**Selecting one of the crystals of four elements by its Debye temperature**

The search covers 13 crystals of four elements. The goal is a Debye temperature within 20.00 K of 205.63 K, computed with PBE in the unnamed code for one candidate after another.

The table lists the volume per atom of each candidate, taken from earlier calculations.

```
candidate   structure  volume per atom (Å³)
NiPtRh2Pb8       P422                23.124
AlInCdO4          R3m                12.656
Ag2ReTcO8         I-4                14.837
TiNbV2O8         C2/m                10.764
Mg6TeSe4S        P3m1                27.400
Ba2TiRuO6      P4/mmm                12.978
Sc2TaNbO8          C2                11.281
Li4Ag4SO3        Imm2                15.758
KScTi2O6        Fm-3m                11.614
Si6Ge2SnC3         Cm                16.864
NaSc2HgTe4     P4/mmm                27.849
Y2ScAlN4        P-42m                15.277
Cd3TeSeS           Cm                30.442
```

Earlier calculations on crystals of four elements show volumes per atom and Debye temperatures mostly moving in opposite directions: a larger volume per atom tends to come with a lower Debye temperature. The search relies on this.

The first candidate is Ba2TiRuO6, with a Debye temperature of 525.84 K. The value is too high. Moving to a larger volume per atom, we take Mg6TeSe4S, whose volume per atom is 27.400 Å³, and obtain 245.05 K. A straight line through the last two results puts the target at a volume per atom of about 29.425 Å³. Of the remaining candidates, Cd3TeSeS comes nearest (30.442 Å³) and gives 178.75 K. A straight line through the two latest results reaches the target at a volume per atom near 29.209 Å³. NaSc2HgTe4 has the closest volume per atom of the remaining crystals, 27.849 Å³, and yields 205.90 K. This crystal is the match, and the search concludes.